Selection of a crystal by density from crystals that contain titanium

Which of 8 crystals that contain titanium has a density of 9.57 g/cm³, within 0.20 g/cm³? We calculated the density with PET-OMAD-S in UPET 0.3.1, one candidate at a time. The following table gives the known mean atomic mass of each candidate.

| candidate | structure | mean atomic mass (u) |
|---|---|---|
| TiGa | P4/mmm | 58.80 |
| TiNi2RuSi8 | Cmmm | 40.92 |
| Ti2CuW3 | C2 | 118.47 |
| Ti2Mo | I4/mmm | 63.89 |
| Ti2VMoSi4 | Pmmm | 44.37 |
| TiAl4Cu | I4/mmm | 36.56 |
| TiTaC2 | R-3m | 63.21 |
| TiVW2O8 | Cmm2 | 49.54 |

Earlier results establish a tendency within crystals that contain titanium: those with a higher mean atomic mass mostly have a higher density. The candidates were chosen with this in mind.

The first candidate, TiAl4Cu, gives a density of 3.34 g/cm³. To raise the result, we selected a crystal with a higher mean atomic mass: Ti2Mo, at 63.89 u. Its calculation yields 6.68 g/cm³. With the value below the target, the search moved to Ti2CuW3, a crystal with a higher mean atomic mass (118.47 u), which gives 12.89 g/cm³. With the target set at 9.57 g/cm³, the search did not yield a matching crystal. The rule applied throughout, together with the results obtained, constrains the mean atomic mass of the wanted crystal to lie between 63.89 u and 118.47 u. None of the candidates not yet examined falls in this window, and the best approximation remains Ti2Mo, with 6.68 g/cm³.